This entry looks for the share of Pd replaced by Cu at which Pd (fcc) has a volume per atom of 15.37 Å³, within 0.20 Å³. The runs use PBE in VASP. Calculations can be run at 0, 25, 50, 75 and 100 % and at no other settings.

The search starts at 100 %. The result there is 11.99 Å³.

An extreme setting was tried first. The value it gave was too low. Only one direction is left open. With 75 %, the value is 12.90 Å³.

A linear estimate from the last two runs puts the target near 7 %. The run is made at 0 %, the closest available setting. The result is 15.29 Å³.

That is within the allowed distance from 15.37 Å³. The search is complete.

Runs, in the order performed:

| share replaced (%) | volume per atom (Å³) |
|---|---|
| 100 | 11.99 |
| 75 | 12.90 |
| 0 | 15.29 |